Question: at what biaxial strain in the (001) plane does the in-plane stress of Sb4Te3S3 (C2/m) reach 0.6 GPa, within 0.1 GPa? I answered this with PBE+D3(BJ) calculations in the unnamed plane-wave code. Only -2, -1, +1 and +2 % can be run, and nothing in between.

At +2 % the result is 1.1 GPa. The value so far is too high. Since more stretching needs more tensile stress, the next setting to try is −1 %, which gives −0.7 GPa. The last two runs, joined by a straight line, reach the target at roughly +1.2 %. At +1 %, the nearest possible setting, the result is 0.6 GPa. That is close enough to 0.6 GPa to be within the tolerance, so no further runs are needed.